**A crystal with a set minimum direct gap among crystals of space group R3m**

This search looks for a minimum direct gap of 0.87 eV, within 0.10 eV, among 11 crystals of space group R3m, calculating one candidate at a time with G0W0@PBE in VASP. The crystal structures were relaxed beforehand with rev-vdW-DF2. The mean atomic mass is already known for every candidate:

\begin{tabular}{lr}
\hline
candidate & mean atomic mass (u) \\
\hline
HgPbS2 & 118 \\
GeTe & 100 \\
MoS2 & 53 \\
WTeS & 114 \\
BN & 12 \\
WTe2 & 146 \\
MoSe2 & 85 \\
AlGaO3 & 29 \\
GeSe & 76 \\
ScInAsCl & 68 \\
HgSnS2 & 96 \\
\hline
\end{tabular}

Among crystals of space group R3m, earlier results link a higher mean atomic mass to a smaller minimum direct gap in most cases. The search uses this.

1. The first candidate is ScInAsCl, with a minimum direct gap of 2.41 eV.
2. Since the result lies above the target, GeTe comes next, with a higher mean atomic mass of 100 u. Its value is 0.85 eV.

GeTe meets the target with 0.85 eV, after two runs.